# Finding the share of N replaced by As that gives InN (wurtzite) the mean nearest-neighbour distance I want

To find the share of N replaced by As at which InN (wurtzite) has a mean nearest-neighbour distance of 2.62 Å (within 0.02 Å), I ran a series of PBEsol calculations with the unnamed plane-wave code. The calculations can only be done at 0, 33.3, 66.7, 83.3 and 100 %, not at values in between.

At 33.3 %, the first result is 2.25 Å. This falls short of the target, but one point alone does not tell the direction, so the next run is at 83.3 %. It gives 2.43 Å.

The direction was right, but the step was too small. Going further, to 100 %, yields 2.63 Å. That meets the target within the tolerance, so we can stop here. For exactly 2.62 Å, the interpolation between runs points to roughly 99.2 %.